**Reaching a chosen volume per atom in AlIn2AsP2 (Cm) by adjusting strain along [010] under uniaxial stress**

Our aim is to tune the strain along [010] under uniaxial stress until the volume per atom of AlIn2AsP2 (Cm) equals 24.409 Å³ within 0.020 Å³, with every step computed using PBEsol in Quantum ESPRESSO 7.5. For this question we are restricted to runs at -2, -1, 0, +1 and +2 %.

Starting at +1 %, we obtain 24.522 Å³.

The result up to this point is too high. It is known that stretching a crystal usually gives it more volume, so the setting has to be shifted accordingly, and with 0 % the calculation gives 24.416 Å³.

Since this is within the tolerance, no further runs are needed, and the search ends after two runs.